Question: which of 10 crystals of space group I-42m reaches a bulk modulus of 40 GPa, within 5 GPa? Candidates are taken one by one and calculated with PET-OMat-S in UPET. From previous calculations, the volumes per atom of the candidates are:

<table>
<tr><th>candidate</th><th>volume per atom (Å³)</th></tr>
<tr><td>TiCoCu2Se4</td><td>22.0</td></tr>
<tr><td>Rb3SbSe4</td><td>48.7</td></tr>
<tr><td>La4MnFeCo2Si4</td><td>20.3</td></tr>
<tr><td>AlFe6PN2</td><td>10.2</td></tr>
<tr><td>LiAg2PS4</td><td>21.6</td></tr>
<tr><td>CaCu2GeSe4</td><td>24.6</td></tr>
<tr><td>CdCu2PbTe4</td><td>31.9</td></tr>
<tr><td>HfZnGa2N4</td><td>12.7</td></tr>
<tr><td>Fe2Co6Ni6PdPt</td><td>11.6</td></tr>
<tr><td>Cu3SbTe4</td><td>28.6</td></tr>
</table>

The choice is guided by a trend seen earlier for crystals of space group I-42m. Those with a larger volume per atom mostly show a lower bulk modulus.

Candidate 1 is TiCoCu2Se4. The calculation gives 68 GPa.

Too high, so a larger volume per atom is wanted next. Cu3SbTe4, with 28.6 Å³, gives 50 GPa.

The linear estimate from the last two results is a volume per atom of about 32.3 Å³. The closest remaining candidate is CdCu2PbTe4 (31.9 Å³). It gives 42 GPa.

That matches the target 40 GPa within the tolerance, and the search ends after three runs.